Finding the pressure at which HfPbO3 (cubic perovskite) reaches a target volume per atom

Target: a volume per atom of 14.27 Å³ ± 0.02 Å³ for HfPbO3 (cubic perovskite). Runs with PBE in Quantum ESPRESSO vary the pressure until the target is met. Runs are possible only at 0, 2, 4 and 6 GPa.

Starting at 0 GPa, the calculation returns 14.44 Å³. Because pressure lowers the volume per atom, a value that is too high calls for a step toward 4 GPa. That run yields 14.11 Å³. The last two runs, joined by a straight line, point to about 2.1 GPa. The next run, at 2 GPa, the nearest available setting, gives 14.27 Å³. This lies within the tolerance, so the search ends after three runs.